This search looked among 12 point defects in crystals that contain scandium for one with a maximum gap near the Fermi level of 1.27 eV, within 0.10 eV. Candidates were calculated one after another using LDA in CP2K 2026.2.

Earlier calculations had already given the change in volume per atom for every candidate, as shown in the following table.

```
candidate	crystal structure	defect	change in volume (%)
ScGe2SbTe5	P3m1	12.5% Tl	1.129
Sc2Al2InN5	R3m	20% O	-0.104
Sc2Ge2Te5	P-3m1	As-doped, cell of 36 atoms	-1.906
ScGaN2	R-3m	25% Ca	2.929
YSc2InN4	Pmm2	6.25% C, +2% biaxial strain in the (001) plane	0.135
Cs2NaScCl6	Fm-3m	La-doped, cell of 40 atoms	4.303
ScAlGa2N4	P-42m	Y-doped, cell of 32 atoms	1.617
ScInN2	P-3m1	Sn-doped, cell of 36 atoms	-0.133
Y2Sc5InN8	C222	20% Ti	-2.497
ScNiSb	half-Heusler	12.5% Ag	2.524
Sc2AlGaN4	I-4	In-doped, cell of 32 atoms	2.458
YScInN3	C2/m	25% Cd	0.357
```

Candidates were chosen using a trend seen in earlier results for point defects in crystals that contain scandium, where a larger change in volume per atom mostly came with a larger maximum gap near the Fermi level. Y-doped ScAlGa2N4 was taken as the first candidate. Its maximum gap near the Fermi level was 2.30 eV. To bring the value down, a smaller change in volume per atom was needed. Sc2Al2InN5 with 20% O, with a change in volume per atom of −0.104 %, came next and gave 1.34 eV. With 1.34 eV, Sc2Al2InN5 with 20% O came within the tolerance, and the search stopped after two runs.